We want an effective hole mass of 0.67 mₑ for ZrHfS4 (P2/m), within 0.01 mₑ. The setting to change is the biaxial strain in the (100) plane. All runs are PBE+D3(BJ) calculations in the unnamed plane-wave code. Only a fixed set of settings can be used. These are -2, -1, 0, +1 and +2 %.

Our first calculation is at 0 %. It yields 0.64 mₑ. This is too low. One run does not show which way to go, so we try -1 %. It gives 0.62 mₑ. The direction was wrong. We turn around and try +2 %. It gives 0.67 mₑ. We have reached the target. The setting is +2 %, and the value is 0.67 mₑ.